This section looks at the maximum atomic spin moment of FeCoAgPb (F-43m). We look for the pressure where it equals 2.77 μB, within 0.01 μB. All runs use PBE in GPAW. Only the following settings are possible for the runs: 0, 3, 6 and 12 GPa.

The first run is at 0 GPa. It gives 2.87 μB. The search started at one end of the range, and the result was too high. That leaves only the settings on one side. I chose 6 GPa for the next run. The result was 2.80 μB. We moved in the right direction but did not reach the target. So we continue to 12 GPa. The result is 2.77 μB. This is within the tolerance, and the search is finished.